# Finding a target effective hole mass among crystals of space group Cmmm that contain bromine

Which of 8 crystals of space group Cmmm that contain bromine has an effective hole mass of 0.50 mₑ, within 0.03 mₑ? The effective hole mass is calculated for one candidate at a time, with PBEsol in VASP.

The table below lists the minimum direct gap of every candidate, taken from earlier calculations.

```json
[
  {"candidate": "Mg2AlTlBr8", "minimum direct gap (eV)": 1.8},
  {"candidate": "PbBrCl", "minimum direct gap (eV)": 2.7},
  {"candidate": "Cs2Sn2BrCl5", "minimum direct gap (eV)": 0.5},
  {"candidate": "Cs3I2Br", "minimum direct gap (eV)": 3.8},
  {"candidate": "TlBiBr4", "minimum direct gap (eV)": 1.2},
  {"candidate": "Cs2Pb2I3Br3", "minimum direct gap (eV)": 1.3},
  {"candidate": "RbKAl2Br8", "minimum direct gap (eV)": 2.2},
  {"candidate": "Cs2Pb2BrCl5", "minimum direct gap (eV)": 1.9}
]
```

Among crystals of space group Cmmm that contain bromine, a larger minimum direct gap has mostly been found together with a larger effective hole mass in earlier results. The search makes use of this.

The calculation for PbBrCl, the first candidate, yields 0.99 mₑ.

The value is above the target, which points to a smaller minimum direct gap. Accordingly, RbKAl2Br8 (minimum direct gap 2.2 eV) is calculated and gives 2.41 mₑ.

This departs from the rule of thumb: RbKAl2Br8 lies further from the target. The minimum direct gap is thus not the only factor, and the search proceeds. Since the value lies above the target, Cs2Sn2BrCl5 follows, with its smaller minimum direct gap of 0.5 eV. It yields 0.06 mₑ.

The result falls short of the target. The next candidate therefore has a larger minimum direct gap: TlBiBr4 (1.2 eV), which gives 0.50 mₑ.

Since this is within the tolerance, this crystal is the one that was looked for.